Using SIESTA 5.4.2 with LDA, the search determines the strain along [100] under uniaxial stress at which the density of Ga2In3P5 (I-4m2) equals 4.677 g/cm³, within a tolerance of 0.005 g/cm³. Runs are possible only at the following settings: -2.4, -1.2, 0, +1.2 and +2.4 %.

The initial run is made at +1.2 % and returns 4.595 g/cm³.

It is known that stretching a crystal usually lowers its density. With the value so far too low, the workflow continues on the side this indicates and calculates -1.2 %, which yields 4.649 g/cm³.

A linear estimate based on the last two runs gives about -2.4 %, and the run at the nearest available setting, -2.4 %, results in 4.677 g/cm³.

Since the result falls inside the tolerance, the search is complete after three runs.